Screening crystals of space group P-3m1 for a target refractive index

Among 10 crystals of space group P-3m1, we want one with a refractive index of 2.385, accepting a deviation of up to 0.030. The candidates are run one by one with PBEsol in Quantum ESPRESSO 7.5. Earlier calculations already give the band gap for every candidate. These values are collected here.

| candidate | band gap (eV) |
|---|---|
| KAgBr2 | 2.1 |
| KTlI2 | 2.8 |
| Rb2PdC2 | 1.5 |
| Mg2ZnO3 | 3.1 |
| Ca3P2 | 0.9 |
| Cs2PdC2 | 1.6 |
| K2PdC2 | 1.3 |
| CaBe2N2 | 1.9 |
| Mg3P2 | 1.1 |
| SrCa2As2 | 1.4 |

Within crystals of space group P-3m1, earlier results link a larger band gap to a lower refractive index in most cases. This relation shapes the choice of candidates.

A first run for KAgBr2 yields 1.969.

The result is below the target, which points to a crystal with a smaller band gap. Next is K2PdC2 (1.3 eV), giving 2.376.

With this value inside the tolerance, the search is complete and this crystal is the answer.